**Target formation energy within a group of crystals that contain silicon**

Search over 10 crystals that contain silicon for a formation energy of -0.590 eV/atom, within 0.100 eV/atom. Method: PBEsol. Program: GPAW 26.7.0. One candidate per run.

From earlier calculations, the candidates have the following values of volume per atom.

```
candidate  structure  volume per atom (Å³)
Si5Ge4C         Imm2                18.663
Zr2TiWSi4       Pmm2                16.200
Pd3Si2         P-6m2                15.236
MnGa2Si      Heusler                15.416
ScInSi2O7       C2/m                11.815
Si3Ge13           Cm                22.335
Ru2SiGe       Pmn2_1                13.900
SiSnC2          Pmm2                14.450
ZrNi6Si6      P6/mmm                12.074
HfSiO4      I4_1/amd                10.857
```

In earlier data on crystals that contain silicon, candidates whose volume per atom is larger mostly also have a formation energy that is higher. The next pick relies on this.

1. Starting with Zr2TiWSi4 gives a formation energy of -0.476 eV/atom.
2. The result is above the target. MnGa2Si has a smaller volume per atom (15.416 Å³) and is tried next. It gives 0.352 eV/atom.
3. For MnGa2Si, the value moved the wrong way. The volume per atom is not the only factor. The search goes on. Since the value lies above the target, the search picks ZrNi6Si6, whose volume per atom of 12.074 Å³ is smaller. It gives -0.657 eV/atom.

This crystal meets the target. Done.